Among 9 crystals of space group P-3m1, I searched for one with a minimum direct gap of 0.8 eV, to within 0.1 eV, calculating candidates one by one with GLLB-SC in GPAW. The crystal structures were relaxed beforehand with PBEsol, not with the method used here. Each candidate is listed with its mean atomic mass, known beforehand.

```
candidate,mean atomic mass (u)
BaCd2As2,102
BaMg2As2,67
BaMg2Sb2,86
BaMg2Bi2,121
SrZn2As2,74
YInN2,58
Hf2SN2,83
YF3,36
Pb3Se2S,135
```

For crystals of space group P-3m1, earlier results suggest that the minimum direct gap is mostly smaller when the mean atomic mass is higher. I pick the next candidate with this in mind.

For YInN2, the first candidate, I get 2.1 eV.

The result is too high. Next is BaMg2As2, whose mean atomic mass is higher at 67 u, and it gives 2.9 eV.

Against the rule of thumb, BaMg2As2 takes the value further from the target. So the mean atomic mass is not the only factor, and the search continues. To bring the value down I go to a higher mean atomic mass: Hf2SN2 at 83 u gives 3.1 eV.

Hf2SN2 did not behave as the rule of thumb predicts and moved the value away from the target. I conclude that the mean atomic mass is not everything and continue. To bring the value down I go to a higher mean atomic mass: BaCd2As2 at 102 u gives 0.9 eV.

This crystal meets the target within the tolerance, and I stopped after four runs.